The question is this. At what thickness of a film with (111) faces does the surface energy of Mg3P2 (Pn-3m) reach 0.472 J/m², within 0.006 J/m²? We answer it with PBEsol calculations in Quantum ESPRESSO. The available settings are 3.5, 6.9, 10.4 and 13.8 Å. No others can be run.

We start at 13.8 Å. The result is 0.447 J/m². Starting at an extreme setting gave a value that was too low. Only one direction is now open. The next run uses 6.9 Å and returns 0.471 J/m². The result falls within the tolerance. No further runs are needed.